Using SIESTA at the vdW-DF-C09 level, we looked for a crystal among 11 crystals that contain titanium whose formation energy is -2.1871 eV/atom, within 0.1000 eV/atom, one calculation at a time.

The volume per atom of each candidate is already known from earlier calculations:

| candidate | volume per atom (Å³) |
|---|---|
| SrTi2SnO6 (P4/mmm) | 11.9 |
| HfTi3N4 (Pm-3m) | 10.0 |
| TiCo2Sn (Heusler) | 13.7 |
| TiAlAg6 (Pmm2) | 16.4 |
| Ti5Ir3 (P4/mmm) | 14.9 |
| CaTiSnPbO6 (F-43m) | 12.7 |
| Ti5Ru3 (P4/mmm) | 14.7 |
| TiSi (rock salt) | 16.2 |
| Mg2HfTiO6 (Fm-3m) | 12.2 |
| HfTiN2 (Pmmn) | 10.5 |
| Ti2TeSe2S (Cm) | 21.9 |

Earlier results for crystals that contain titanium suggest that the formation energy is mostly higher where the volume per atom is larger, and the search uses this as a guide.

1. For TiCo2Sn, the first candidate, the formation energy is -0.3873 eV/atom.
2. The result is above the target, so we moved to HfTiN2, whose volume per atom is smaller at 10.5 Å³. It gives -2.1722 eV/atom.

That identifies the crystal sought, and no further candidates are needed.